The aim was to find the strain along [010] under uniaxial stress that brings the density of Al4CoCu2Ir (Cmm2) to 7.65 g/cm³, within 0.01 g/cm³. I calculated it with PBE in the unnamed code. Calculations are possible at 0, +0.75, +1.5 and +2.25 % only, and at no other setting.

At 0 %, the first run gives 7.69 g/cm³. So far the value is too high. Since stretching a crystal usually lowers its density, I moved to +1.5 %, which gives 7.63 g/cm³. The linear estimate from the last two runs is about +1.00 %. I used +0.75 %, the nearest setting available, and it gives 7.66 g/cm³. This is within the tolerance, so I ended the search here.